# Which of the crystals that contain carbon has the wanted bulk modulus

The task: among 12 crystals that contain carbon, find a crystal with a bulk modulus of 221 GPa, within 7 GPa. MACE with MACE-MPA-0 calculates one candidate after another.

Earlier calculations give the formation energy of each candidate, as the following table lists.

| candidate | structure | formation energy (eV/atom) |
|---|---|---|
| Hf5C4N | R-3m | -1.22 |
| TaNb3C4 | Pmmm | -0.57 |
| Zr2CO | R-3m | -1.84 |
| Hf3Ti2Nb2C7 | Imm2 | -0.84 |
| TiNb2MoC2 | Cm | -0.48 |
| NbW2MoC4 | Pmm2 | -0.13 |
| TaVC2 | P-6 | -0.08 |
| Zr3HfC2N2 | Pmm2 | -1.38 |
| TaNbSiC | P4/mmm | 0.00 |
| Cr2Fe2C | P4/mmm | 0.12 |
| Si22SnC | P1 | 0.08 |
| Fe4Si3C | R3 | -0.15 |

Earlier results for crystals that contain carbon show that those with a higher formation energy mostly have a lower bulk modulus, and this guides the choice of the next candidate.

Starting with Fe4Si3C, we find a bulk modulus of 165 GPa.

This is too low, so the next candidate has a lower formation energy: TaNb3C4, with -0.57 eV/atom. It gives 345 GPa.

A higher formation energy should bring the value down, so we try TiNb2MoC2 (-0.48 eV/atom) and find 217 GPa.

The crystal thus fulfils the condition, and the search ends after three runs.